Problem: which of the 16 crystals of space group I4/mmm has a density of 2.5 g/cm³, to within 0.4 g/cm³? The density is calculated with PBE in VASP, one candidate at a time. The mean atomic mass, already known for each candidate, is listed below.

| candidate | mean atomic mass (u) |
|---|---|
| LaGdO2 | 82.0 |
| PbO3 | 63.8 |
| Al4As | 36.6 |
| In3Sb2As | 110.5 |
| Ta4W | 181.5 |
| Si3S2 | 29.7 |
| Ta4Sb | 169.1 |
| HgS2 | 88.2 |
| MgO | 20.2 |
| ZnTl4 | 176.6 |
| Sn2C | 83.1 |
| Cd2BiSb2 | 135.5 |
| CsH3 | 34.0 |
| Na2Sr | 44.5 |
| Mg3SnN2 | 36.6 |
| BeAg2F4 | 43.0 |

For crystals of space group I4/mmm, earlier results show the density is mostly higher where the mean atomic mass is higher. That points the way.

Starting with Al4As, the calculated density is 3.2 g/cm³. The value is too high. Moving to a lower mean atomic mass, Si3S2 (29.7 u) gives 2.8 g/cm³. This crystal therefore meets the requirement, which ends the search.